The target is a mean nearest-neighbour distance of 2.158 Å for BaTiO3 (cubic perovskite), with a tolerance of 0.001 Å. The setting varied is shear strain between [001] and [110]. Each run is an r2SCAN calculation in GPAW 26.7.0. Only 0, +1.8, +3.6 and +5.4 % can be used as settings.

The search starts at 0 %. The result there is 2.169 Å.

The search began at the end of the range. That first value was too high. So the remaining settings all lie on one side. Next comes +3.6 %, which gives 2.162 Å.

The last two points, joined by a straight line, meet the target at about +5.7 %. The closest setting on offer is +5.4 %. There the value is 2.158 Å.

The result meets the target within the tolerance. No further runs are needed.